Target: an elastic constant C13 of 197.0 GPa, within 8.0 GPa, from a pool of 8 crystals of two elements. Each run covers one candidate, using r2SCAN in the unnamed code. For each candidate, the volume per atom from earlier calculations is as follows.

| candidate | structure | volume per atom (Å³) |
|---|---|---|
| SnO2 | P3_221 | 16.73 |
| NiW | P4/mmm | 13.08 |
| Ta2Nb | CdI2 type | 18.04 |
| NiS | NiAs type | 13.17 |
| Nb5Se4 | I4/m | 18.96 |
| Ba3P | P6_3/mcm | 59.03 |
| WP | WC type | 14.46 |
| SiO2 | P4_2/mnm | 7.79 |

Among crystals of two elements, a larger volume per atom has mostly gone with a lower elastic constant C13 in earlier results, and the search uses this as a guide.

We start with Ta2Nb, which gives 151.2 GPa. Since the result falls short, the next pick has a smaller volume per atom: SiO2 at 7.79 Å³, yielding 195.6 GPa. The search is therefore over: this crystal meets 197.0 GPa.